**Share of Ag replaced by Na as a control on the lattice parameter b of AlAg2BS4 (I-4)**

For AlAg2BS4 (I-4), the question is which share of Ag replaced by Na yields a lattice parameter b of 9.4101 Å within 0.0500 Å. Calculations with r2SCAN, carried out in VASP 6.6.1, provide the answer. Calculations are available only at the following settings: 0, 25, 50, 75 and 100 %.

Starting at 100 %, the result is 8.2862 Å. Starting from an end setting, the search obtained a value below the target, so only settings on the opposite side remain under consideration. Of these, 50 % is taken next and gives 9.2372 Å. The last step went in the right direction but not far enough, so the next run goes further, to 25 %. It gives 9.4220 Å. With the result now inside the tolerance, the search ends. It required three runs in all.